To find the biaxial strain in the (0001) plane that brings the density of ReSnSe2S2 (P3m1) to 6.883 g/cm³ (within 0.007 g/cm³), I ran a series of PBE+D3(BJ) calculations in VASP 6.6.1. The only settings I can do runs at are 0, +0.5, +1 and +1.5 %.

My first run was at 0 %, which gives 6.974 g/cm³. The current value is too high. I went to +1 % because stretching a crystal usually lowers its density, and that run returned 6.878 g/cm³. That falls inside the tolerance, and the search took two runs in total.